For BeTe (zinc blende), the question was which shear strain between [110] and [001] would bring the mean nearest-neighbour distance to 2.399 Å, within 0.002 Å. Runs with HSE06 in VASP were made to settle it. Calculations were limited to the settings 0, +2.25, +4.5 and +6.75 %.

At 0 %, the first calculation gave 2.437 Å.

With the first run at the end of the available range and its result too high, every remaining candidate lay on one side. We took +2.25 % next and obtained 2.424 Å.

From the last two runs, a linear estimate put the target at about +6.6 %. The nearest setting we could use was +6.75 %. It gave 2.399 Å.

This was within the tolerance of the target, and the search ended after three runs.